# Which biaxial strain in the (001) plane gives AgBr (zinc blende) the wanted volume per atom

For AgBr (zinc blende), we look for the biaxial strain in the (001) plane at which the volume per atom equals 31.719 Å³ to within 0.007 Å³. Each run uses GFN1-xTB in tblite. We can run the calculation at 0, +0.5, +1 and +1.5 %, but not at any other setting.

The search begins at 0 %, which gives 31.627 Å³. Setting +1 % is tried next and gives 31.721 Å³. The choice follows from the last result being too low, since stretching a crystal usually gives it more volume. With this, the target is met and the search is complete.